The question is which biaxial strain in the (0001) plane brings the mean nearest-neighbour distance of Co3Ni4Cu3 (P3m1) to 2.4472 Å within 0.0004 Å. I calculate this with PBEsol in the unnamed code. Runs were possible only at -2, -1, 0, +1 and +2 %, so the answer is limited to these settings.

My first run is at 0 % and yields 2.4390 Å. So far the result is too low, and stretching a crystal usually moves its atoms apart. I therefore tried +2 % next and got 2.4484 Å.

I next take +1 %, between 0 % and +2 %, since the target lies between their results. This gives 2.4473 Å. That is close enough to the target of 2.4472 Å, and the search ends here. Between the runs, interpolation gives about +0.99 % for exactly 2.4472 Å.